## Finding the right share of Si replaced by Hf for the mean nearest-neighbour distance of Si3SnO8 (C2/m)

We looked for the share of Si replaced by Hf that brings the mean nearest-neighbour distance of Si3SnO8 (C2/m) to 2.0972 Å, with a tolerance of 0.0100 Å, using SevenNet-l3i5 in SevenNet. The calculations could be done at 0, 33.3, 66.7 and 100 % only.

The run at 0 % comes out at 1.8127 Å. The value from the first run, at the extreme setting, was too low. With only one direction left to go, we moved on to 33.3 %. This run gave 1.8318 Å. The direction was right but the step too short. At 100 %, further along, the result is 2.0927 Å. We stopped here, since this result is within the tolerance. In total the search took three runs.